**Sheets that contain aluminium: looking for a chosen band gap**

Here the task is to find, among 12 sheets that contain aluminium, a crystal whose band gap is 1.910 eV, with a tolerance of 0.080 eV. Each candidate is calculated separately with PBEsol, running GPAW. Earlier calculations give me the mean nearest-neighbour distance for each candidate, as follows.

```
candidate      mean nearest-neighbour distance (Å)
Al3GaIn2S9                                  2.3617
Al2InSe2S                                   2.4149
AlInTe2Se                                   2.7685
AlClO                                       2.0189
AlGaTeSe                                    2.5145
AlGaTl2Te2Se2                               2.5510
AlB3P4                                      1.9153
Al2Ga2TeSeS2                                2.4118
AlIn5TeSe3S2                                2.5299
Al4TeSeS2                                   2.4150
AlInS2                                      2.4178
Na2AlGaTe2Se2                               2.6149
```

Earlier results tell me that, for sheets that contain aluminium, the band gap mostly goes down when the mean nearest-neighbour distance goes up. This guides which candidate I try next. For AlGaTeSe, the first candidate, I find 1.380 eV. Too low, then. I move to AlInS2, whose mean nearest-neighbour distance is smaller at 2.4178 Å, and get 1.914 eV. That meets the target 1.910 eV within the tolerance, so the search ends with this crystal.